Screening crystals that contain silver by Debye temperature

Calculations with PET-OMat-S in UPET are used to find which of 14 crystals that contain silver reaches a Debye temperature of 424 K, within 10 K. We go through the candidates one by one. Earlier calculations give the volume per atom of each candidate. The table below lists these values.

| candidate | structure | volume per atom (Å³) |
|---|---|---|
| TiAl5AgMo | P4/mmm | 15.771 |
| MnAl2Ag | P4/mmm | 14.820 |
| Al2AgPdSn2 | P-6m2 | 20.979 |
| Al2NiCu4Ag | Pm | 12.987 |
| Co10NiAg | P3m1 | 11.463 |
| BeAg2SnS4 | I-4 | 21.607 |
| Cu3AgP4Se4 | Pm | 20.651 |
| Ag3SiP7 | P2_1/m | 19.111 |
| BaAlAg2 | R-3m | 27.385 |
| Cs5AgSe3 | P-62m | 48.099 |
| Ca3Ag3SbP2 | P-6 | 21.957 |
| CuAg2Sn | P3m1 | 18.587 |
| NaAgSe | Pnma | 21.983 |
| Al3Cu2Ag | P4/mmm | 14.498 |

We can make use of earlier results for crystals that contain silver. In those, the volume per atom and the Debye temperature mostly move in opposite directions, so a larger volume per atom points to a lower Debye temperature. The first candidate is Ag3SiP7, which gives 340 K. The result falls short of the target. So we look for a smaller volume per atom and take Al2NiCu4Ag, with 12.987 Å³. Its result is 334 K. The rule of thumb fails for Al2NiCu4Ag. Its result lies further from the target, so the volume per atom does not tell the whole story. We go on. We are below the target, so the next crystal should have a smaller volume per atom. Co10NiAg fits, with 11.463 Å³, and gives 427 K. The result lies within the tolerance, so we have found the crystal we wanted after three runs.